Required biaxial strain in the (010) plane for a given volume per atom of BaSn2PbS4 (C2/m)

This memo records a search for the biaxial strain in the (010) plane at which BaSn2PbS4 (C2/m) reaches a volume per atom of 26.58 Å³, give or take 0.03 Å³. All runs use PBEsol in VASP. The settings open to me are 0, +0.5, +1 and +1.5 %. Nothing in between can be run.

The first run, at 0 %, gives 26.39 Å³. It is known that stretching a crystal usually gives it more volume. The value I have is too low, so I stepped to +1 % on the appropriate side and obtained 26.73 Å³. A linear estimate from the last two points puts the target near +0.56 %. I ran the closest setting, +0.5 %, and got 26.56 Å³. This value is acceptable, and I stopped the search.